At which biaxial strain in its plane does the electron affinity of GeSe (single layer) come to 3.43 eV, within 0.01 eV? This is found out here by a series of calculations with PBE, carried out in GPAW. For the relaxation of the crystal structures, which was done before these calculations, PBEsol had been used. For this question, the settings at which runs can be carried out are 0, +0.8, +1.6 and +3.2 %, and no others.

At 0 %, the first run gives 3.36 eV.

The first run was made at an end of the range, and the value obtained was too low. Only the settings on one side therefore remain, so +1.6 % is tried next. It gives 3.49 eV.

If a straight line is drawn through the last two results, the target is reached at about +0.86 %. The run is made at the nearest available setting, +0.8 %, and gives 3.43 eV.

This is within the tolerance, so the search is complete.